Finding a suitable minimum direct gap among single layers

Which of 13 single layers has a minimum direct gap of 1.99 eV, within 0.08 eV? The minimum direct gap was calculated for one candidate at a time with r2SCAN+SOC in the unnamed plane-wave code. Values of the mean nearest-neighbour distance from earlier calculations are available for all candidates and are shown in the table.

| candidate | mean nearest-neighbour distance (Å) |
|---|---|
| WO2 | 2.03 |
| TiSn3SeS7 | 2.50 |
| Sn2AsPCl2 | 2.41 |
| Sn2PNCl2 | 2.23 |
| CrMoO6 | 1.69 |
| GaInTe2 | 2.69 |
| ZrPtSnSe6 | 2.57 |
| WTe2 | 2.73 |
| PtS2 | 2.39 |
| Cu2SO4 | 1.59 |
| ZrS2 | 2.57 |
| NbReS4 | 2.40 |
| PbF4 | 2.03 |

For single layers, earlier results indicate that the minimum direct gap is mostly smaller where the mean nearest-neighbour distance is larger. The choice of candidates follows this tendency. The search begins with NbReS4, which gives 1.38 eV. As the result falls short of the target, the search moves to a smaller mean nearest-neighbour distance. The next candidate, WO2 (2.03 Å), yields 1.94 eV. The result falls within the tolerance, so this crystal is the one that was looked for, and the search ends after two runs.